Target: a minimum direct gap of 2.16 eV, within 0.08 eV, among 9 crystals of space group R3m. Candidates were calculated one by one with r2SCAN in the unnamed plane-wave code. From earlier calculations, the candidates have the following volumes per atom:

```
candidate   volume per atom (Å³)
NaNbO3                      12.5
Al2CS                       15.4
Y2ScGaN4                    12.5
AlGa4As5                    22.8
Zn3CdSeS3                   21.7
TiSnPb2O6                   13.1
Na3SbSeS3                   24.0
Al4HgAs4Se                  23.9
ZrHf2SnO8                   10.9
```

Among earlier results for crystals of space group R3m, those with a larger volume per atom mostly have a smaller minimum direct gap, which guides the choice here.

We began with Zn3CdSeS3, which gives 2.00 eV. The value is too low, so the next candidate, Al2CS, has a smaller volume per atom (15.4 Å³). It yields 2.16 eV. This is the crystal sought, so the search ends here.